At what biaxial strain in the (100) plane does the band gap of Si3Ge3N8 (Pm) reach 2.813 eV, to within 0.030 eV? In this example we answer that question with PBE calculations in GPAW. Each calculation has to use one of the settings listed here: 0, +1, +2 and +3 %.

We begin at 0 %, which gives 2.974 eV.

Our first run sat at one end of the range of settings, and the value it gave was too high. The only way forward is towards the other end, so we try +1 % next and obtain 2.830 eV.

This is within the tolerance, so the search ends here.